We seek the pressure at which PtSi4 (Ccce) attains a lattice parameter b of 9.6943 Å, within 0.0060 Å, using PBEsol calculations in Quantum ESPRESSO. Calculations are, however, available only at 0, 2.5, 5 and 7.5 GPa, so the answer must be drawn from these settings alone.

The first run, at 0 GPa, gives 9.8064 Å. 5 GPa is the setting taken next. The reasoning is straightforward: the value is at present too high, and pressure usually shortens the lattice parameters. At 5 GPa the calculation gives 9.7274 Å. Drawing a straight line through the two most recent results, one expects the target at roughly 7.1 GPa. At 7.5 GPa, the nearest available setting, the value is 9.6924 Å. This agrees with the target of 9.6943 Å to within the tolerance, and the search ends after three runs.